Finding the biaxial strain in its plane that gives Nb2PdS6 (single layer) a desired film height

The question addressed here is at which biaxial strain in its plane the film height of Nb2PdS6 (single layer) reaches 3.714 Å, within 0.008 Å, and it is answered by PBEsol calculations in VASP 6.6.1. Calculations are available only at -2, -1, 0, +1 and +2 %, so the answer can be given only in terms of these settings.

The search begins at 0 %, where the calculation yields 3.650 Å. The result falls short of the target, and because one run gives no indication of direction, a second run at -2 % is needed. It returns 3.730 Å.

Since the target falls between the results at -2 % and 0 %, a setting between them, -1 %, is tried next, giving 3.690 Å. Since the target of 3.714 Å falls between the results at -2 % and -1 %, two adjacent settings, and neither is within the tolerance, the search concludes without a match. The nearer of the two is -2 %, which gave 3.730 Å, and a linear interpolation suggests that the target would be reached near -1.6 %.